### Selection of a crystal by elastic constant C12 from crystals of the Cu3Au type

Which of 11 crystals of the Cu3Au type has an elastic constant C12 of 81.95 GPa within 5.00 GPa is determined by PET-MAD-S 1.6 calculations in UPET 0.3.1, one candidate at a time.

The mean nearest-neighbour distance of each candidate is known from earlier calculations:

```
candidate  mean nearest-neighbour distance (Å)
InPt3                                    2.839
HfIr3                                    2.790
NaPb3                                    3.462
Cu3Ge                                    2.597
ThSn3                                    3.329
Al3Ir                                    2.719
Ag3Sb                                    3.010
AgPt3                                    2.809
LaSn3                                    3.375
La3Mg                                    3.599
InCu3                                    2.695
```

In crystals of the Cu3Au type, earlier results link a larger mean nearest-neighbour distance mostly to a lower elastic constant C12. This trend guides which candidate comes next.

The elastic constant C12 of InCu3, the first candidate, comes out as 96.93 GPa.

To lower the result, HfIr3 is chosen for its larger mean nearest-neighbour distance of 2.790 Å. It gives 161.83 GPa.

Against the rule of thumb, HfIr3 moved the result away from the target. The mean nearest-neighbour distance is not all that counts, and the search goes on. Since the value exceeds the target, ThSn3 follows, with a larger mean nearest-neighbour distance (3.329 Å) and a result of 71.03 GPa.

To raise the result, Ag3Sb is chosen for its smaller mean nearest-neighbour distance of 3.010 Å. It gives 85.12 GPa.

The result meets the target of 81.95 GPa within tolerance, and the search ends with this crystal after four runs.